The aim of this series is to determine at which strain along [010] under uniaxial stress the volume per atom of CuAuSn8 (C222) reaches 24.92 Å³, within 0.01 Å³. Calculations with PBE+D3(BJ) in CP2K 2026.2 are used to answer this. Runs are possible at -1, -0.5, 0, +0.5 and +1 % and at no other settings.

The initial run was made at -1 % and produced 24.88 Å³.

The value obtained so far is too low. Since stretching a crystal usually gives it more volume, the next run was made at 0 %, which gives 24.92 Å³. The search is therefore complete, having required two runs in total.